Suppose we need a crystal with a transverse speed of sound of 4.6 km/s, within 0.1 km/s, from a set of 14 crystals that contain scandium. Calculations with PET-OMat-S in UPET 0.3.1 are done for one candidate after another.

The mean atomic mass of each candidate is already known and is listed below.

| candidate | mean atomic mass (u) |
|---|---|
| YSc4N5 (I4/m) | 33.9 |
| ScTiN2 (P-3m1) | 30.2 |
| ScAl2GaIn2N6 (Cm) | 40.2 |
| Sc3Al3Ga2Ni (P-62m) | 46.0 |
| ScAl3Ga2N6 (Cm) | 29.1 |
| ScAl2In2N5 (R3m) | 39.9 |
| Sc2Fe3Ru3C2 (P-4m2) | 58.5 |
| YSc3InN5 (R3m) | 40.9 |
| ScRu3C (Pm-3m) | 72.0 |
| Y3Sc4N7 (C2/m) | 38.9 |
| ScInN2 (Pmmn) | 46.9 |
| ScIr2 (cubic Laves) | 143.1 |
| Sc5Al2InN8 (I-4m2) | 31.6 |
| ScAl3N4 (P-43m) | 22.7 |

In earlier results for crystals that contain scandium, the mean atomic mass and the transverse speed of sound mostly move in opposite directions, those with a higher mean atomic mass having a lower transverse speed of sound. We follow this trend in choosing.

Starting with ScInN2, we obtain 4.0 km/s. Being below the target, this points to a lower mean atomic mass, so we try ScAl3Ga2N6 at 29.1 u. It yields 4.7 km/s. This is the crystal we wanted, and the search ended after two runs.